### Finding the strain along [11-20] under uniaxial stress at which Co4Si3Ge (R3) reaches a target volume per atom

Question: at which strain along [11-20] under uniaxial stress does the volume per atom of Co4Si3Ge (R3) reach 10.906 Å³, within 0.007 Å³? Calculations with MACE-MPA-0+D3(BJ) in MACE answer it. Runs are possible only at -1, 0, +1 and +2 %.

The first run, at 0 %, gives 10.813 Å³. The value so far is too low. Since stretching a crystal usually gives it more volume, the next run uses +1 %. It gives 10.860 Å³. By a straight line through the two latest runs, the target falls at about +2.0 %. The closest setting, +2 %, yields 10.908 Å³. This meets the target of 10.906 Å³ within the tolerance, and the search stops.